The question addressed here is what biaxial strain in the (001) plane gives LaNbAlPbO6 (F-43m) a density of 7.821 g/cm³, to within 0.020 g/cm³. Each step is a calculation with r2SCAN, carried out in the unnamed plane-wave code. The available settings are limited to -4.5, -3, -1.5 and 0 %.

The search begins at 0 %, which yields 7.721 g/cm³. The value so far is too low. Since stretching a crystal usually lowers its density, the next run used −1.5 %, which gave 7.831 g/cm³. This meets the target within the tolerance, and the search finished after two runs.